Using revPBE in SIESTA, we will calculate the minimum direct gap of 10 crystals that contain oxygen one by one until we find one at 2.6 eV, allowing a deviation of 0.1 eV.

Earlier calculations give the formation energy of each candidate, listed in the table below.

| candidate | formation energy (eV/atom) |
|---|---|
| ZrSiO4 (Cmmm) | -2.651 |
| BaCuOF (P4/nmm) | -2.079 |
| Zr3HfO8 (R-3m) | -3.367 |
| Ba2TiSnO6 (P4/mmm) | -2.639 |
| TiSiO4 (C2) | -2.782 |
| ScInCu2O4 (P2/m) | -1.637 |
| TiO2 (Pbcn) | -2.961 |
| HfSnO4 (P-4m2) | -2.307 |
| HfTi2Pb3O9 (Cmmm) | -2.303 |
| SnSiO4 (I-4) | -1.809 |

Here a trend helps: among crystals that contain oxygen, a higher formation energy mostly goes with a smaller minimum direct gap, according to earlier results. This guides which candidate to try next.

First on the list is HfTi2Pb3O9, which gives a minimum direct gap of 2.2 eV. Because the result is too low, we choose ZrSiO4, whose formation energy of -2.651 eV/atom is lower. Its result is 1.3 eV. Contrary to expectation, ZrSiO4 moved the result away from the target. The formation energy alone does not decide the outcome, and the search goes on. Because the result is too low, we choose Zr3HfO8, whose formation energy of -3.367 eV/atom is lower. Its result is 3.6 eV. Next, we draw a straight line through the last two results. It meets the target near a formation energy of -3.056 eV/atom, so we take TiO2, the closest remaining candidate at -2.961 eV/atom, and get 2.6 eV. Here we have found the crystal we wanted, after four runs.